The question is which strain along [11-20] under uniaxial stress gives MgCdS2 (P3m1) a minimum direct gap of 1.87 eV, with a tolerance of 0.01 eV. PBEsol calculations in VASP settle it. The available settings are -3, -2, -1 and 0 %. No other setting can be run.

A first run at 0 % yields 1.90 eV.

The opening run, at the extreme setting, gave a value above the target. That leaves settings on a single side, and −1 % came next, with a result of 1.87 eV. Since the result is within the tolerance, the search ends.